A screen of films that contain niobium for a chosen electron affinity

Among 9 films that contain niobium, we look for an electron affinity of 4.9 eV within 0.1 eV. Candidates are run one after another with PBEsol in CP2K. The structures had been relaxed beforehand with r2SCAN.

Known values of the band gap, taken from earlier calculations, are given for all candidates in the table.

| candidate | crystal structure | film | band gap (eV) |
|---|---|---|---|
| LiNbO3(11-20) | R3c | 10.3 Å | 3.17 |
| NbAlO4(001) | C2/m | 18.5 Å | 3.17 |
| ScNbO4(001) | P2/c | 5.1 Å | 2.78 |
| YNbO4(010) | C2/c | 10.9 Å | 3.48 |
| NbNiO4(001) | P2/c | 9.9 Å | 0.26 |
| Nb2O5(010) | Pmmn | 6.4 Å | 1.81 |
| TaNbO5(010) | P2_1/m | 9.6 Å | 1.94 |
| MgTaNbO6(100) | P-42_1m | 9.5 Å | 2.83 |
| NbVO5(010) | Cm | 5.5 Å | 1.82 |

Guiding the search is a trend seen earlier in films that contain niobium, whose members with a larger band gap mostly show a smaller electron affinity. Starting from TaNbO5(010), the calculated electron affinity is 4.3 eV. With the result too low, we turn to NbVO5(010), which has a smaller band gap (1.82 eV). Result: 4.9 eV. NbVO5(010) meets the target with 4.9 eV, after two runs.